# Matching a target maximum zone-centre phonon frequency without LO shift within crystals that contain bismuth

We screen 10 crystals that contain bismuth for a maximum zone-centre phonon frequency without LO shift of 508.4 cm⁻¹, allowing 20.0 cm⁻¹, with sequential SevenNet-0 calculations in SevenNet. For each candidate, the bulk modulus is known from earlier calculations, as the following table shows.

| candidate | structure | bulk modulus (GPa) |
|---|---|---|
| Al3Ga2BiAs4 | R3m | 56.01 |
| Y2ScBiO6 | R3 | 134.75 |
| VMnBi2 | P-3m1 | 55.71 |
| NaYBi | I4/mmm | 20.24 |
| AlFeBi2O6 | R3 | 69.83 |
| Sr2ScBiO6 | P4/mmm | 116.08 |
| Li2Cu4BiAsO8 | P4mm | 56.56 |
| KNaBi2O6 | R3 | 49.11 |
| Sr3Bi4 | Fdd2 | 23.73 |
| NaBiF4 | R-3m | 46.13 |

In earlier results for crystals that contain bismuth, crystals with a higher bulk modulus mostly show a higher maximum zone-centre phonon frequency without LO shift. The search relies on this trend. The search begins with Al3Ga2BiAs4, which yields 302.9 cm⁻¹. This is too low, so we turn to a crystal with a higher bulk modulus: Sr2ScBiO6, with a bulk modulus of 116.08 GPa, gives 642.4 cm⁻¹. The value exceeds the target. We therefore choose AlFeBi2O6, whose bulk modulus is lower at 69.83 GPa, and obtain 600.7 cm⁻¹. Since the result is too high, the next candidate has a lower bulk modulus. Li2Cu4BiAsO8 (56.56 GPa) gives 502.7 cm⁻¹. This crystal fulfils the criterion, which concludes the search.